Matching a target density within crystals that contain boron

One at a time, candidates from 16 crystals that contain boron are calculated with PBEsol in Quantum ESPRESSO, until one shows a density of 4.4 g/cm³ within 0.2 g/cm³.

For each candidate, the mean atomic mass is already known:

```
candidate	structure	mean atomic mass (u)
SrHfB2C2	P-3m1	52
AlBSbN	R3m	43
ZrV2B6	R-3m	29
Cd3BN3	P4/mmm	56
BSi2Sb	I-42d	47
YNi2B2C	I4/mmm	40
HfCdB2O6	R-3	41
B2PN	R-3m	17
In2BSb3	Imm2	101
ScGaB2N4	P-42m	24
Al2GaBSb4	Pmm2	78
MoB4	Immm	28
RbBC7	Amm2	20
AlBN2	C2	16
GaInBAs3	Imm2	70
InBAs2	P-4m2	69
```

For crystals that contain boron, earlier results suggest that the density is mostly higher where the mean atomic mass is higher. The choice of candidates follows this trend.

For the first candidate, Cd3BN3, the result is 7.0 g/cm³.

Too high, so AlBN2 is tried next, with a lower mean atomic mass of 16 u. Its result is 3.1 g/cm³.

Joining the last two results with a straight line points to a mean atomic mass of roughly 29 u. Of those left, ZrV2B6, at 29 u, is nearest. It gives 5.6 g/cm³.

By a linear estimate from the last two results, the target lies near a mean atomic mass of 23 u. The closest remaining candidate is ScGaB2N4 (24 u), which gives 4.5 g/cm³.

With this result the target is met, and the search among the crystals is complete.